# Screening crystals of space group Imm2 for a target volume per atom

Here we search 11 crystals of space group Imm2 for a volume per atom of 9.067 Å³, allowing 0.600 Å³ either way. Every calculation is a SevenNet-0 run in SevenNet 0.13.0, made for one candidate before moving on. The table lists the candidates together with their mean atomic masses, which are already known.

| candidate | mean atomic mass (u) |
|---|---|
| ZrHfSiGeO8 | 41.5 |
| TiNbO4 | 34.1 |
| BaRu2SnO6 | 55.4 |
| LiAuPdO2 | 68.5 |
| YSc2In2N5 | 47.8 |
| Ga2InSb3 | 103.3 |
| ReMoTe2S2 | 100.2 |
| ZnSiO3 | 28.3 |
| AlGa2SbAs2 | 73.0 |
| Zr2HfNi3Sn3 | 99.2 |
| KYCuO3 | 39.9 |

Earlier results for crystals of space group Imm2 show that those with a higher mean atomic mass mostly have a larger volume per atom. We use this to guide the choice.

For the first candidate, AlGa2SbAs2, we obtain a volume per atom of 25.663 Å³. Since the value is too high, we choose ZnSiO3, with a lower mean atomic mass of 28.3 u, and obtain 8.974 Å³. With this result we have found the crystal sought, and the search ends.